## Finding the pressure that gives Ge8Te3Se2S3 (C2/m) a set lattice parameter b

We calculate the lattice parameter b of Ge8Te3Se2S3 (C2/m) with SevenNet-l3i5 in SevenNet at several values of the pressure until it equals 3.9848 Å within 0.0040 Å. The search is restricted to the settings 0, 1.5, 3, 4.5 and 6 GPa.

The first run, at 0 GPa, gives 4.0536 Å.

So far the value is too high, and pressure usually shortens the lattice parameters. This points to 3 GPa, giving 4.0067 Å.

A straight line through the last two runs reaches the target near 4.4 GPa. The nearest available setting, 4.5 GPa, gives 3.9856 Å.

The result is close enough to 3.9848 Å, so the search is complete after three runs.